The question was at which biaxial strain in the (001) plane the density of La3TiAl2O9 (Cmmm) would come to 6.513 g/cm³, with a tolerance of 0.010 g/cm³. Calculations with PBEsol in VASP were used to answer it. The available settings were -0.8, 0, +0.8 and +1.6 %, and no runs were made at other values.

A first run was made at 0 %. It gave 6.571 g/cm³. The result was too high, and it is known that stretching a crystal usually lowers its density. The search therefore moved to +1.6 %, which gave 6.439 g/cm³.

From the last two runs, a linear estimate placed the target near +0.70 %. We used the closest available setting, +0.8 %, and obtained 6.506 g/cm³. With this result inside the tolerance, the search was complete after three runs.